Memo: biaxial strain in the (0001) plane needed to reach a target band gap for CdAs2O6 (P-31m)

This memo reports a search for the biaxial strain in the (0001) plane at which CdAs2O6 (P-31m) has a band gap of 2.19 eV, to within 0.03 eV. All runs use PW91 in FLEUR. Relaxation of the crystal structures had been carried out with PBEsol beforehand. Only the following settings can be checked: 0, +1, +2 and +3 %.

At +1 %, the starting point, the result is 2.04 eV. That is too low, and one run does not show which way to go. A second run at +2 % gives 1.81 eV. On a linear estimate the target lies at about +0.3 %. Running at the nearest available setting, 0 %, yields 2.20 eV. This lies within tolerance of the target of 2.19 eV, and the search ends after three runs.